The goal is a crystal with a longitudinal speed of sound of 3.8 km/s, within 0.1 km/s, from a pool of 9 crystals of space group P-42m. Calculations with LDA, run in CP2K, check the candidates one by one. Earlier calculations give the mean nearest-neighbour distance of each candidate, as listed below.

```
candidate  mean nearest-neighbour distance (Å)
Si5Sn2Pb                                  2.45
Si5Ge2C                                   2.12
In4SbAsP2                                 2.59
AlGaIn2N4                                 1.97
ZnAl2Te4                                  2.62
Si5GeSn2                                  2.42
Al4SbAsP2                                 2.42
CaCdHg6S8                                 2.53
Ga4SbAsP2                                 2.41
```

Within crystals of space group P-42m, earlier results link a larger mean nearest-neighbour distance to a lower longitudinal speed of sound in most cases. That link steers the choice.

The search starts with Si5Ge2C, whose longitudinal speed of sound turns out to be 7.6 km/s. That is too high, so the next candidate should have a larger mean nearest-neighbour distance: ZnAl2Te4, at 2.62 Å. It gives 3.8 km/s. That is close enough to the target to end the search, after two runs, with this crystal.